Selection among sheets that contain tungsten by ionisation energy

We search 13 sheets that contain tungsten for an ionisation energy of 5.2 eV, allowing a tolerance of 0.1 eV. Each candidate is treated individually with GPAW at the LDA level.

Earlier calculations provide the mean nearest-neighbour distance for every candidate, as summarised in the following table.

```
candidate                          form  mean nearest-neighbour distance (Å)
WTeSe                          4 layers                               2.5742
WO2                        single layer                               2.0143
NbReW2S8                   single layer                               2.3766
WMo3Te8                    single layer                               2.6817
W3MoSe2S6                  single layer                               2.3977
Cu2WS4                     single layer                               2.2330
W2SeS3                     single layer                               2.4003
WSeS                           4 layers                               2.4274
WMoSe3S                    single layer                               2.4365
WSe2                           3 layers                               2.5072
WMo3Se2S6                  single layer                               2.3941
WS2        turned 180°, S over a hollow                               2.3840
W3MoTe8                    single layer                               2.6848
```

Among sheets that contain tungsten, previous calculations indicate that a larger mean nearest-neighbour distance generally accompanies a lower ionisation energy, and the selection is made accordingly. For the first candidate, NbReW2S8, the calculation yields 6.1 eV. With the result too high, WMo3Te8 is selected for its larger mean nearest-neighbour distance (2.6817 Å). Its calculated value is 5.1 eV. With this result, the desired crystal has been found after two runs in total.